Candidates for a given minimum direct gap from crystals of space group C2/m

We look for a crystal among 12 crystals of space group C2/m whose minimum direct gap is 0.84 eV, to within 0.20 eV. Each candidate is calculated in turn, using GLLB-SC in GPAW 26.7.0. The atomic positions and cell shapes were taken from a prior PBEsol relaxation.

Each candidate's mean atomic mass is already known. The table below shows these values.

```
candidate	mean atomic mass (u)
TiO2	27
CaV2O6	26
Cs2PbSe3	118
SiGe4	64
GaInN2	53
Ga2O3	37
Si2Ge	43
HfSiGe4N8	44
Be3CdF8	24
KCuO2	34
Li2CdSiO4	27
MgV2O6	25
```

Earlier results indicate a rule for crystals of space group C2/m. Those with a higher mean atomic mass mostly show a smaller minimum direct gap. The search relies on this rule.

1. The calculation for MgV2O6 comes first. It yields 4.33 eV.
2. The value is above the target. The next candidate needs a higher mean atomic mass. SiGe4 has 64 u and gives 0.95 eV.

This matches the target of 0.84 eV within the tolerance. It is the crystal that was sought.